## Screening crystals of space group P6/mmm by minimum optical phonon frequency

Using VASP at the PBEsol level, we looked for a crystal among 11 crystals of space group P6/mmm whose minimum optical phonon frequency is 365.5 cm⁻¹, within 10.0 cm⁻¹, one calculation at a time. From earlier calculations, the candidates have the following bulk moduli:

| candidate | bulk modulus (GPa) |
|---|---|
| TaAl2 | 146.3 |
| LuB2 | 188.0 |
| LiZnC12 | 96.3 |
| NbB2 | 303.1 |
| SrGa2Ag3 | 71.0 |
| TiCu2 | 152.1 |
| NbGa2 | 143.7 |
| CaZn5 | 73.0 |
| SrGa2Pt3 | 143.9 |
| Zr | 101.9 |
| NbAl2 | 139.6 |

Among earlier results for crystals of space group P6/mmm, those with a higher bulk modulus mostly have a higher minimum optical phonon frequency, which guides the choice here.

For SrGa2Pt3, the first candidate, the minimum optical phonon frequency is 49.4 cm⁻¹.

The result is below the target, so we moved to NbB2, whose bulk modulus is higher at 303.1 GPa. It gives 434.4 cm⁻¹.

The value is too high, so the next candidate, TiCu2, has a lower bulk modulus (152.1 GPa). It yields 84.6 cm⁻¹.

Below the target, hence a higher bulk modulus: LuB2, with 188.0 GPa, gives 362.4 cm⁻¹.

So this is the one, and the search is complete after four runs.